# Picking a crystal by minimum direct gap among crystals of four elements

I wanted one of 11 crystals of four elements with a minimum direct gap of 4.3 eV, within 0.1 eV. The candidates were calculated one by one with PBEsol0 in VASP. The crystal structures were relaxed beforehand with a different method, r2SCAN. The mean atomic mass is already known for every candidate:

```
candidate            mean atomic mass (u)
ZrTi2Pb3O9 (Pmm2)                    63.5
AlAg2BS4 (I-4)                       47.7
Sc3Al3Ga2N8 (Cmm2)                   29.2
AlGa3TlP5 (R3m)                      59.5
La2ScAlO6 (P-6m2)                    44.6
AlIn2As2P (Cm)                       72.9
AlGa4P4N (R3m)                       44.4
YScInN3 (Cm)                         48.5
MgHgTeSe (R3m)                      107.9
Sr3ZrTi2O9 (P4/mmm)                  39.6
GaInAg2O4 (P-3m1)                    58.0
```

What helps here is that, in earlier results for crystals of four elements, a higher mean atomic mass has mostly come with a smaller minimum direct gap. So the mean atomic mass can guide which one to check.

I started with YScInN3, which gives 3.0 eV. Since the result is below the target, I picked a crystal with a lower mean atomic mass, Sc3Al3Ga2N8 with 29.2 u, and got 4.5 eV. A straight line through the last two results puts the target at a mean atomic mass of about 31.8 u. Of the candidates left, Sr3ZrTi2O9 is closest (39.6 u), and it gives 4.3 eV. It's within the tolerance, so this is the one. Total: three runs.